## Locating the pressure that yields a desired density for TiPbTeO2 (I4mm)

The aim is a density of 9.23 g/cm³ (tolerance 0.07 g/cm³) for TiPbTeO2 (I4mm), to be reached by varying the pressure. Calculations use r2SCAN in the unnamed plane-wave code. The accessible settings are restricted to 0, 5, 10 and 20 GPa.

Starting from 10 GPa, the calculation gives 8.56 g/cm³. 20 GPa is chosen next because the value is too low and pressure raises the density. This run gives 9.21 g/cm³. The result is close enough to the target of 9.23 g/cm³, so no further runs are needed.